At which biaxial strain in the (001) plane does the volume per atom of InAlSb2 (P-4m2) reach 31.684 Å³ within 0.030 Å³? Determined by calculations with PET-MAD-S 1.6 in UPET. The available settings are limited to -2.25, -1.5, -0.75 and 0 %.

Starting at -0.75 %, the result is 31.906 Å³. The result is too high, and stretching a crystal usually gives it more volume. The search therefore continues with -1.5 %, giving 31.681 Å³. That matches 31.684 Å³ within tolerance, and the search stops here, after two runs.